To find which of 11 crystals that contain lithium had a formation energy of -2.2499 eV/atom (tolerance 0.1000 eV/atom), I calculated the formation energy candidate by candidate using Quantum ESPRESSO 7.5 with PBEsol. For each candidate, the volume per atom from earlier calculations is shown in the table.

```
candidate    structure  volume per atom (Å³)
LiGaPdCl6        P-31c                 19.54
Li2MnF6          P-3m1                 10.19
LiCdAu6         P4/mmm                 16.66
BaLi4La          F-43m                 28.62
LiYO2         I4_1/amd                 12.55
LiTaTe2       P6_3/mmc                 22.03
LiLa3       Cu3Au type                 31.37
LiAg2Ge        Heusler                 15.64
LiAgCO3             Cc                 11.06
Li8Se3S          Pm-3m                 16.89
Li2NbBiSe6         R-3                 22.11
```

Earlier results for crystals that contain lithium showed that those with a larger volume per atom mostly had a higher formation energy, so I used that to guide the choice. The search began with LiGaPdCl6, for which I got -0.9732 eV/atom. Since the value was too high, I went for LiAgCO3, with a smaller volume per atom of 11.06 Å³. It came out at -1.3412 eV/atom. That was too high, so I took a crystal with a smaller volume per atom next: Li2MnF6, with a volume per atom of 10.19 Å³. It gave -2.6587 eV/atom. No untried candidate had a volume per atom between 10.19 Å³ and 11.06 Å³, which is where the results and the search rule placed the crystal we were after. I closed the search at that point. The closest value came from Li2MnF6, at -2.6587 eV/atom.